Aim: among 13 crystals of space group P3m1, find one with an elastic constant C33 of 67.2 GPa, within 7.0 GPa. Candidates are calculated one by one with PET-OMAD-S in UPET.

From earlier calculations, the candidates have the following volumes per atom:

| candidate | volume per atom (Å³) |
|---|---|
| Zn3CuAg | 15.3 |
| SiGe4Sn8Pb3 | 31.7 |
| TaGaC2 | 13.4 |
| Al3Ga2BP6 | 18.8 |
| GaIn2Te2Se | 26.1 |
| CdAu3Pb | 21.5 |
| SrAlSiH | 18.4 |
| GaB2SbP2 | 16.3 |
| MgCd5Se3S3 | 26.1 |
| Si3Ge4Pb | 23.5 |
| Zn2CdHgSe2S2 | 23.6 |
| BaSrAlGa3 | 26.9 |
| Cd3Te2Se | 32.1 |

The choice is guided by earlier results for crystals of space group P3m1: a larger volume per atom has mostly come with a lower elastic constant C33. The search starts with Zn3CuAg, which gives 188.6 GPa. This is too high. The next candidate should have a larger volume per atom. GaIn2Te2Se, at 26.1 Å³, gives 64.2 GPa. With this result the search has found its crystal, after two runs.